For B2PN (P3m1), we ask which share of P replaced by Sb gives a lattice parameter a of 3.1541 Å, with a tolerance of 0.0100 Å, and answer it with PET-OMAD-S runs in UPET 0.3.1. Runs can be performed at 0, 33.3, 66.7 and 100 %, but not at any intermediate setting.

A first run at 33.3 % gives 2.9550 Å.

The result falls short of the target, and with one point the direction is unclear. At 0 % we obtain 2.8641 Å.

Since the value moved away from the target, we turn to 100 %, which yields 3.1599 Å.

This matches the target of 3.1541 Å within the tolerance, so the search ends.

By interpolation, the setting for exactly 3.1541 Å is close to 98.1 %.

The table below lists all runs described above, in the order in which they were made.

| share replaced (%) | a (Å) |
|---|---|
| 33.3 | 2.9550 |
| 0 | 2.8641 |
| 100 | 3.1599 |